To find an electron affinity of 4.2 eV, within 0.1 eV, among 11 films that contain aluminium, we calculate the electron affinity of single candidates in turn, with HSE06 in VASP 6.6.1. The crystal structures used here had been relaxed beforehand with PBEsol. Earlier calculations have already provided the band gap for all candidates. They are collected in the following table.

```
candidate        crystal structure                     film  band gap (eV)
Al2AsP(11-20)                  R3m                    3.9 Å            2.8
Al4GaSb5(11-20)                R3m                    8.7 Å            1.2
Al4SbAs3(10-10)                  –  14 Å, Sb at the surface            1.3
KTi2AlO6(110)                 Amm2                    6.4 Å            1.5
AlGa4As4P(100)               I-4m2                    6.0 Å            0.8
Al3GaSb4(11-20)                R3m                   10.9 Å            1.0
AlH3(11-20)                   R-3c                    4.4 Å            4.2
AlN(110)                 rock salt                    5.7 Å            2.0
Al4C3(11-20)                  R-3m                    8.3 Å            1.7
AlInSbP(11-20)                P3m1                    8.5 Å            2.0
Al2B2SbAs3(010)                 Cm                    9.3 Å            1.1
```

For films that contain aluminium, earlier results suggest that band gap and electron affinity mostly move in opposite directions. A candidate with a larger band gap is therefore likely to have a smaller electron affinity, and we choose accordingly. Our first candidate, Al4GaSb5(11-20), has an electron affinity of 4.0 eV. The value lies below the target. Moving to a smaller band gap, we calculate AlGa4As4P(100), whose band gap is 0.8 eV, and get 4.7 eV. A straight line through the last two results puts the target at a band gap of about 1.1 eV. Among the crystals left, Al2B2SbAs3(010) comes nearest, with 1.1 eV, and it gives 4.2 eV. Al2B2SbAs3(010) meets the target with 4.2 eV, close enough to 4.2 eV, after three runs.